Memo: strain along [0001] under uniaxial stress needed to reach a target transverse strain for MoN (NiAs type)

Target: a transverse strain of 0.7 % for MoN (NiAs type), within 0.1 %. The setting varied is strain along [0001] under uniaxial stress, and the transverse strain is calculated with PBE using VASP. Only the following settings can be checked: -2.4, -1.2, +1.2 and +2.4 %.

A first calculation at +2.4 % returns -0.7 %.
At this stage the value is too low. Given that a crystal that is stretched in one direction usually shrinks across it, +1.2 % is the setting to try. It returns -0.3 %.
Right direction, but short of the target. Going on to -1.2 % gives 0.3 %.
From the last two points, a linear estimate places the target at about -2.8 %. The run at -2.4 %, the closest setting, returns 0.7 %.
This lies within tolerance of the target of 0.7 %, and the search ends after four runs.

Run log, in chronological order:

```
strain (%)  transverse strain (%)
2.4                          -0.7
1.2                          -0.3
-1.2                          0.3
-2.4                          0.7
```